**Share of Si replaced by Ge as a control on the shear modulus of Si (diamond)**

The task is to find the share of Si replaced by Ge at which Si (diamond) has a shear modulus of 45.5 GPa, to within 0.9 GPa. The calculations use PET-OMat-S in UPET. The choice of settings is limited to 0, 25, 50, 87.5 and 100 %.

Starting at 25 % gives 57.4 GPa. The result exceeds the target. A second run at 87.5 % is needed to see the trend, and it yields 45.0 GPa. The deviation from the target of 45.5 GPa is within the tolerance, so no further runs are needed. An interpolation between the runs places exactly 45.5 GPa at about 85.0 %.